We have 12 crystals of space group P2_1/c that contain oxygen and want one whose density is 10.06 g/cm³, give or take 0.20 g/cm³. The density is calculated with VASP 6.6.1 at the PBEsol level, one crystal at a time. We can make use of the mean atomic mass, which is known for every candidate and given in this table.

| candidate | mean atomic mass (u) |
|---|---|
| KHSO4 | 19.45 |
| SiO2 | 20.03 |
| HfZn2SiO6 | 43.33 |
| MgNb2O6 | 34.01 |
| HfWO4 | 71.05 |
| SiAs2O7 | 28.99 |
| CaLa2ZrO6 | 50.51 |
| Mg3WO6 | 35.27 |
| MgSiO3 | 20.08 |
| YScTi2O6 | 32.56 |
| TiWO4 | 49.28 |
| La2ScGaO6 | 48.85 |

We can use earlier results for crystals of space group P2_1/c that contain oxygen here: those with a higher mean atomic mass mostly have a higher density, so this guides the choice.

We begin with TiWO4, which gives a density of 7.56 g/cm³. The result is below the target, so the next candidate should have a higher mean atomic mass. We choose HfWO4, with 71.05 u, and get 10.01 g/cm³. This is close enough, so this crystal is our answer after two runs.